Tuning the electron affinity of Bi5SbTe9 (single layer) through the biaxial strain in its plane

The electron affinity of Bi5SbTe9 (single layer) depends on the biaxial strain in its plane. We look for the biaxial strain in its plane that gives 4.73 eV, within 0.02 eV. For this we run LDA calculations in GPAW. The crystal structures were relaxed beforehand with PBEsol. The calculations can be done only at -1, -0.5, 0, +0.5 and +1 %.

We begin with +1 %. This gives 4.82 eV. The first run was made at an extreme setting. Its result was too high. That leaves only the settings on one side. The next choice is 0 %, which gives 4.66 eV. By a straight line through the last two points, the target lies at about +0.44 %. We run at +0.5 %, the nearest setting. This gives 4.74 eV. This value is close enough to the target. No further runs are needed.